Finding a wanted shear modulus among crystals that contain scandium

My question here is which of 12 crystals that contain scandium reaches a shear modulus of 23 GPa, with a tolerance of 3 GPa. I answered it by calculating candidates one after another with PET-OMat-S+D3(BJ) in UPET.

From earlier calculations, the formation energy of each candidate is already known. I list these values in the following table.

| candidate | structure | formation energy (eV/atom) |
|---|---|---|
| Sc2BiSbTe6 | Pm | -0.69 |
| Sc5AlN6 | P2/m | -1.96 |
| LaSc6InN8 | C2/m | -1.65 |
| Sc2AlIn2N5 | Cm | -0.99 |
| Sc2AlInN4 | R-3m | -1.30 |
| Y2Sc3N5 | R-3m | -2.01 |
| ScInN2 | C2/m | -0.98 |
| Y2ScGaN4 | R3m | -1.47 |
| YScIn2N4 | P4mm | -0.92 |
| Y2Sc3In2N7 | R3m | -1.39 |
| YScInN3 | Cmmm | -1.26 |
| Sc4AlInN6 | Cmmm | -1.54 |

My choice is guided by earlier results for crystals that contain scandium, in which those with a higher formation energy mostly show a lower shear modulus.

1. A first calculation, for Y2Sc3N5, gives 139 GPa.
2. This is too high, so I turned to a crystal with a higher formation energy: Sc2BiSbTe6, whose formation energy is -0.69 eV/atom. It gives 24 GPa.

This crystal is the one sought, and two runs were enough to find it.